Screening of crystals of space group I-4 that contain oxygen for a target density

To identify a crystal with a density of 6.30 g/cm³ (tolerance 0.10 g/cm³) among 16 crystals of space group I-4 that contain oxygen, PBEsol calculations were run in the unnamed plane-wave code for one candidate at a time. The table below lists the mean atomic mass, known in advance for each candidate.

| candidate | mean atomic mass (u) |
|---|---|
| ZrHf2TiO8 | 52.0 |
| ZrHfTiGeO8 | 43.2 |
| Zr2TiGeO8 | 35.9 |
| LiPbBO4 | 41.3 |
| LaYV2O8 | 38.1 |
| SrCaAu4O8 | 74.5 |
| MnAlCdAgO4 | 45.8 |
| ScPO4 | 23.3 |
| NaAuRe2O8 | 60.0 |
| SrHfTiPbO6 | 61.7 |
| Sc2TaNbO8 | 41.0 |
| YV2GaO8 | 32.4 |
| SiPbO4 | 49.9 |
| Ga2CdO4 | 45.1 |
| Cd4SiGeO8 | 48.5 |
| YV2AlO8 | 28.8 |

Earlier results for crystals of space group I-4 that contain oxygen showed that those with a higher mean atomic mass mostly had a higher density. This guided the choice of candidates.

The search began with Zr2TiGeO8, which gave 5.68 g/cm³. The value was below the target. A crystal with a higher mean atomic mass, Sc2TaNbO8 at 41.0 u, was calculated next and yielded 6.35 g/cm³. This matched the target of 6.30 g/cm³ within the tolerance, so this crystal was the one being looked for.